Finding the strain along [1-100] under uniaxial stress at which SiC (R3m) reaches a set transverse strain

This search looks for the strain along [1-100] under uniaxial stress at which the transverse strain of SiC (R3m) equals 0.273 % within 0.050 %. Each run is an SOGGA calculation in VASP. In this workflow I am limited to the settings -3, -1.5, +1.5 and +3 %.

My first run is at +3 % and gives −0.441 %.

So far the result has been too low. A crystal that is stretched in one direction usually shrinks across it, which is why I chose +1.5 % for the next run. The result was −0.229 %.

The straight line through the last two results crosses the target at about −2.1 %. At the nearest setting, −1.5 %, I get 0.247 %.

The value is within the tolerance, which completes the search in three runs.